# NbAlRu2 (Heusler) and pressure: a step-by-step search for a wanted Debye temperature

Our question is at what pressure the Debye temperature of NbAlRu2 (Heusler) reaches 502.64 K, allowing a tolerance of 1.00 K. To answer it, we run calculations with PBEsol in VASP 6.6.1. Only 0, 3, 6, 9 and 12 GPa are available as settings for the runs, and any answer must be chosen from among them.

A first run at 12 GPa gives us 530.43 K. Since the first run sat at the edge of the available settings and its value was too high, all remaining candidates lie on one side. Of these, 6 GPa comes next, and it gives 516.99 K. The last two runs define a straight line that crosses the target at around -0.4 GPa. At 0 GPa, the closest setting to that, the result is 502.52 K. That result is close enough to the target, 502.64 K, and the search ends after three runs.